The search covers 13 crystals that contain silver. Goal: a maximum zone-centre phonon frequency without LO shift of 332 cm⁻¹, within 20 cm⁻¹. Each candidate is run separately with PET-OMat-S in UPET 0.3.1. The mean nearest-neighbour distance of every candidate is known from earlier calculations and listed below.

| candidate | structure | mean nearest-neighbour distance (Å) |
|---|---|---|
| VAg2PbO4 | P-6m2 | 2.123 |
| Ag2SiPbO4 | P-6m2 | 2.050 |
| AlCoAgSb | Pmn2_1 | 2.525 |
| MgAlAg2 | Heusler | 2.821 |
| NiCu2Ag3Sn2 | Pmm2 | 2.733 |
| AlAgTe2 | P-42_1m | 2.794 |
| InAgAu3 | P3m1 | 2.790 |
| AlCu2Ag | F-43m | 2.629 |
| Al3CoNiAg | P3m1 | 2.496 |
| AlCu2Ag | P-3m1 | 2.615 |
| NaAgSe | Pnma | 2.839 |
| NiAgPdSn | Amm2 | 2.682 |
| Ni3Ag4Mo | R3m | 2.647 |

The choice rests on earlier results for crystals that contain silver. There, the maximum zone-centre phonon frequency without LO shift is mostly lower where the mean nearest-neighbour distance is larger. To begin, AlCu2Ag (F-43m) was calculated. It gives 248 cm⁻¹. Too low. A crystal with a smaller mean nearest-neighbour distance comes next: AlCoAgSb, at 2.525 Å. It gives 321 cm⁻¹. This is the crystal that was looked for.